**Finding the strain along [001] under uniaxial stress at which Fe3Co3Ni4 (P4mm) reaches a target volume per atom**

At what strain along [001] under uniaxial stress is the volume per atom of Fe3Co3Ni4 (P4mm) equal to 11.313 Å³, within 0.008 Å³? We answer with MEAM runs in LAMMPS. We may compute the crystal at -2, -1, 0, +1 and +2 % and at no other setting.

Start at +2 %: the result is 11.403 Å³. Because stretching a crystal usually gives it more volume, a result that is too high calls for +1 % next. It gives 11.360 Å³. By a straight line through the last two runs, the target lies at about -0.1 %. Running 0 %, the closest available, yields 11.318 Å³. This is within the tolerance, and the search stops here, after three runs.

The following table summarizes every run described above, in order.

| strain (%) | volume per atom (Å³) |
|---|---|
| 2 | 11.403 |
| 1 | 11.360 |
| 0 | 11.318 |